Which of 11 point defects in crystals that contain arsenic has a change in volume per atom of 1.524 %, within 0.200 %? The change in volume per atom is calculated with PBE in VASP for one candidate at a time. Earlier calculations provide the distance to the site's neighbours for all candidates. These values are collected below.

\begin{tabular}{lrrr}
\hline
candidate & crystal structure & defect & mean distance to neighbours (Å) \\
\hline
Ga5InAs6 & Cm & 20\% Fe & 2.40 \\
LaIr2As2 & P4/nmm & Sb-doped, cell of 30 atoms & 2.71 \\
Sb2As2Te5Se & Cm & P-doped, cell of 30 atoms & 2.90 \\
Al3As2P & P3m1 & Ge-doped, cell of 24 atoms & 2.50 \\
Cu6As2P3Br3 & R3 & Pb-doped, cell of 28 atoms & 2.97 \\
Al5InAs6 & P-3m1 & 20\% Pb & 3.18 \\
Nb6AsP5 & C2 & 8.33\% Ti & 2.54 \\
Al2AsP & Pm & Te-doped, cell of 24 atoms & 2.70 \\
CdSiAs2 & I-42d & Al-doped, cell of 32 atoms & 2.54 \\
Ga6AsP5 & R3 & Al-doped, cell of 24 atoms & 2.39 \\
Li2Mg3As2S & P4/mmm & Sb-doped, cell of 32 atoms & 2.92 \\
\hline
\end{tabular}

Earlier results for point defects in crystals that contain arsenic show that those with a larger distance to the site's neighbours mostly have a larger change in volume per atom. This guides the choice of candidates.

The calculation for Sb-doped LaIr2As2, taken first, yields 1.993 %. Too high a value calls for a smaller distance to the site's neighbours, so Nb6AsP5 with 8.33% Ti (2.54 Å) follows. It gives -0.190 %. A straight line through the last two results places the target at a distance to the site's neighbours of about 2.67 Å. Of the remaining candidates, Te-doped Al2AsP comes closest with 2.70 Å, and it gives 1.480 %. This crystal matches the target 1.524 %, so the search stops here after three runs.